Screening films that contain silicon for a wanted minimum direct gap

Among 9 films that contain silicon, which one has a minimum direct gap of 3.492 eV, within 0.100 eV? We calculate the minimum direct gap one candidate at a time with PBE in Quantum ESPRESSO. Each candidate's mean nearest-neighbour distance is already known from earlier calculations, and the table below lists them:

| candidate | crystal structure | film | mean nearest-neighbour distance (Å) |
|---|---|---|---|
| ZrSiC2(010) | Pmc2_1 | 6.2 Å | 1.968 |
| SiO2(0001) | P3_121 | 5.5 Å | 1.579 |
| Si5Se2O8(001) | – | 9 Å, Se at the surface | 1.687 |
| SiGeN2O(100) | P2_1 | 4.8 Å | 1.663 |
| SiGeO4(010) | P2_1/c | 6.6 Å | 1.773 |
| Sc2Si2O7(110) | C2/m | 5.1 Å | 1.717 |
| Si5Ge2C(100) | I-4 | 13.2 Å | 2.126 |
| HfSiC2(11-20) | R3m | 9.9 Å | 1.939 |
| Si4F(111) | – | 13 Å, H-capped, F at the surface | 2.068 |

For films that contain silicon, earlier results show that the mean nearest-neighbour distance and the minimum direct gap mostly move in opposite directions, with a larger mean nearest-neighbour distance going along with a smaller minimum direct gap, and that guides the search.

Beginning with SiGeN2O(100), we get a minimum direct gap of 2.751 eV. Since that is too low, SiO2(0001), with a smaller mean nearest-neighbour distance of 1.579 Å, is next. Result: 3.458 eV. This is the one we wanted, and the search ends after two runs.